The question was at which strain along [0001] under uniaxial stress the mean nearest-neighbour distance of Ge3Sn (P3m1) came to 2.5137 Å, within 0.0020 Å. This was answered by PET-OMAD-S calculations in UPET. Runs were possible only at -2.4, -1.2, 0, +1.2 and +2.4 %.

A first calculation at 0 % gave 2.5208 Å. Since the value was too high and stretching a crystal usually moves its atoms apart, the setting was moved to -2.4 %. That run gave 2.5050 Å. The last two results, joined by a straight line, put the target near -1.1 %. The next run was at -1.2 %, the closest available, and gave 2.5127 Å. The result lay within the tolerance, so the search stopped there.